**Share of Hf replaced by Sc as a control on the maximum zone-centre vibration frequency of HfN (rock salt)**

Calculations with PET-OMAD-S in UPET serve to locate the share of Hf replaced by Sc at which HfN (rock salt) reaches a maximum zone-centre vibration frequency of 531 cm⁻¹, within 1 cm⁻¹. The available settings were limited to 0, 25, 50, 75 and 100 %.

The search begins at 0 %, with a result of 518 cm⁻¹. Starting at the edge of the range produced a result that was too low. The search therefore continues on the one remaining side with 25 %, for which the calculation gives 525 cm⁻¹.

Drawing a straight line through the last two results puts the target at about 46 %. Of the available settings, 50 % is nearest, and it gives 531 cm⁻¹. With this value inside the tolerance, the search stops after three runs.